# Solving for the biaxial strain in the (100) plane at which WMoO6 (Pmma) reaches a target mean nearest-neighbour distance

The target is a mean nearest-neighbour distance of 1.8389 Å for WMoO6 (Pmma), within 0.0005 Å. The setting to vary is the biaxial strain in the (100) plane. Each run uses PET-OMat-S in UPET. Only the following settings can be computed: -2, -1, 0, +1 and +2 %.

The search begins at +2 %. This gives 1.8491 Å. The value so far is too high. We know that stretching a crystal usually moves its atoms apart. The next setting is therefore +1 %. It gives 1.8468 Å. The linear estimate from the last two runs is about −2.4 %. We run the nearest setting, −2 %. The result is 1.8387 Å. That lies within the tolerance. The search took three runs.